Wanted is the thickness of a film with (110) faces at which the minimum direct gap of AlAs (zinc blende) comes to 1.520 eV, give or take 0.050 eV. The answer comes from calculations with PBE+D3 in GPAW. The structures were relaxed with PBEsol before these calculations. Runs are possible only at 6, 10, 14.1 and 18.1 Å.

The first run, at 6 Å, gives 0.554 eV. The first run used a setting at one end of the range. Its value was too low. Only settings on one side remain. The next run uses 10 Å. It gives 1.278 eV.

The step helped but did not reach the target. A further step to 18.1 Å gives 1.525 eV. This is within the tolerance. The search ends.

All runs are listed below in the order they were made.

```
thickness (Å)  minimum direct gap (eV)
6                                0.554
10                               1.278
18.1                             1.525
```